Which pressure gives WGe2 (I4/mmm) the wanted minimum optical phonon frequency

The aim is to find the pressure at which the minimum optical phonon frequency of WGe2 (I4/mmm) comes to 165 cm⁻¹, within 1 cm⁻¹, using PBE calculations in CP2K. Calculations can be carried out only at the following settings: 0, 1.5, 3 and 4.5 GPa.

At 4.5 GPa, the first run gives 171 cm⁻¹. With the first run at the end of the available range and its result too high, all remaining candidates lie on one side. 3 GPa is tried next and gives 168 cm⁻¹. Using a straight line through the last two runs, the estimate is about 1.5 GPa. The nearest setting, 1.5 GPa, yields 165 cm⁻¹. This meets the target: at 1.5 GPa the result is 165 cm⁻¹, after three runs in total.

The table below gives every run from this study in the order it was carried out.

```
pressure (GPa)  min. optical phonon at Γ (cm⁻¹)
4.5                                         171
3                                           168
1.5                                         165
```